### Picking out one of the crystals of four elements by its minimum direct gap

The search covers 9 crystals of four elements, looking for a minimum direct gap of 2.09 eV within 0.08 eV, and each candidate is calculated individually with r2SCAN in the unnamed plane-wave code. The candidates and their mean nearest-neighbour distances, as obtained in earlier calculations, are as follows:

| candidate | structure | mean nearest-neighbour distance (Å) |
|---|---|---|
| Ba2ZnMoO6 | Fm-3m | 2.13 |
| AlGaInN3 | P3m1 | 1.95 |
| ZrTiCo2Bi2 | P-4m2 | 2.63 |
| BaSrTi2O6 | Cm | 2.05 |
| BaNa2SiTe4 | I-42m | 2.79 |
| Mg2Zn2TeS3 | P3m1 | 2.43 |
| YGaBN3 | P3m1 | 1.81 |
| Sc4AlInN6 | C2 | 2.17 |
| AlGa3Sb2As2 | Cm | 2.51 |

In earlier results for crystals of four elements, those with a larger mean nearest-neighbour distance have mostly had a smaller minimum direct gap, and this guides the choice here.

1. The first candidate is AlGa3Sb2As2, and its minimum direct gap comes out at 0.58 eV.
2. Being too low, this calls for a candidate with a mean nearest-neighbour distance that is smaller. AlGaInN3, at 1.95 Å, gives 1.22 eV.
3. As the result lies below the target, the search continues with YGaBN3, where the mean nearest-neighbour distance is smaller at 1.81 Å, and obtains 2.10 eV.

This crystal fits the requirement, so no further candidates need to be checked.